Which biaxial strain in the (001) plane gives MgO (Pm-3n) a band gap of 5.14 eV, to within 0.01 eV? Runs with PBE0 in VASP 6.6.1 settle the question. You start from structures that were already relaxed with PBE. For this task, you pick your runs from -3, -2, -1 and 0 % and from nothing else.

The search begins at 0 %, which gives 5.16 eV. The first value is too high, and the setting behind it already lies at the edge of the range. The remaining candidates all lie on one side, and -1 % comes next. It yields 5.14 eV. This lies within the tolerance, so the search stops.